At which biaxial strain in the (100) plane does the in-plane stress of Zr2Hf3N5 (Immm) reach 6.89 GPa, within 0.80 GPa? PET-OMAD-S calculations in UPET 0.3.1 answer this. Runs can be done only at -2, -1, +1 and +2 %.

We start at -2 % and obtain -10.39 GPa. So far the result is too low, and more stretching needs more tensile stress. The search therefore moves to -1 % and obtains -5.09 GPa. A straight line through the last two results points to roughly +1.3 %. We take +1 %, the nearest setting available, and get 4.60 GPa. The target is still not reached after a step in the right direction, so the next run is at +2 %: 8.82 GPa. Neither +1 % nor +2 %, two neighbouring settings, gives a result within the tolerance, although 6.89 GPa lies between their results. +2 % comes closest with 8.82 GPa. The interpolated setting is about +1.5 %.